This report tracks a search: we vary the biaxial strain in the (0001) plane for TiS2 (CdI2 type) until its mean nearest-neighbour distance reaches 2.392 Å within 0.002 Å, calculating with LDA in SIESTA 5.4.2. At present the workflow accepts just the settings -1.5, 0, +1.5 and +3 %.

At -1.5 %, the first calculation yields 2.383 Å. The current value is too low, and stretching a crystal usually moves its atoms apart. The next run therefore uses +1.5 % and returns 2.404 Å.

Drawing a straight line through the last two results, we expect the target at about -0.2 %. The closest setting we can use is 0 %, which gives 2.393 Å. This is within the tolerance, so the search ends.